### Finding the strain along [001] under uniaxial stress that gives Si2GeSn (P-4m2) a wanted volume per atom

The question is which strain along [001] under uniaxial stress gives Si2GeSn (P-4m2) a volume per atom of 24.918 Å³, to within 0.010 Å³, and it is answered by GFN1-xTB calculations in tblite 0.8.0. Calculations are available only at -3, -2, -1 and 0 %, so the answer has to be chosen from among these settings.

At 0 %, the first run gives a value of 24.946 Å³.

We know that stretching a crystal usually gives it more volume. With the value so far too high, this tells us to continue with −1 %, and that run yields 24.882 Å³.

Since no further setting lies between −1 % and 0 %, and neither of their results is within the tolerance of the target, no setting satisfies the condition. The closest is 0 %, which gives 24.946 Å³. Linear interpolation between the two results suggests that 24.918 Å³ would be met at about −0.4 %.